Setting the volume per atom of Ni3Ag2Sn2 (C2/m) by adjusting the strain along [010] under uniaxial stress

Using VASP 6.6.1 at the rSCAN level, I search for the strain along [010] under uniaxial stress that brings the volume per atom of Ni3Ag2Sn2 (C2/m) to 17.044 Å³, with a tolerance of 0.007 Å³. Calculations were feasible at -1.5, -0.75, 0, +0.75 and +1.5 % and at no other setting.

A first calculation at 0 % results in 17.009 Å³.

At this point my result was too low. It is known that stretching a crystal usually gives it more volume, so the next setting I chose was +0.75 %, and it yielded 17.043 Å³. This matches the target of 17.044 Å³ within the tolerance, so I stopped the search after two runs.